Among 11 crystals that contain oxygen, I looked for one with a bulk modulus of 160.76 GPa (within 4.00 GPa), calculating candidates one by one with SG4 in VASP. The volume per atom of each candidate is known from earlier calculations and is listed below.

```
candidate,structure,volume per atom (Å³)
SnO2,I4_1/amd,13.786
BaGeO3,cubic perovskite,11.912
SnO2,rutile,12.205
MgGa2O4,spinel,10.433
AlInO2,I4mm,14.985
InO,I4/mmm,18.217
TeO3,R-3c,11.694
SrGeO3,cubic perovskite,11.030
Mg2AlGa3O8,R-3m,10.195
CaGeO3,cubic perovskite,10.456
SnO2,Pbca,12.763
```

Earlier results for crystals that contain oxygen show that those with a larger volume per atom mostly have a lower bulk modulus, and this is used to guide the choice of candidates.

Starting with SnO2 (I4_1/amd), the result is 150.70 GPa. That is too low, so the next candidate should have a smaller volume per atom: SnO2 (Pbca), at 12.763 Å³. It gave 164.41 GPa. This is the crystal in question, and the search ends after two runs.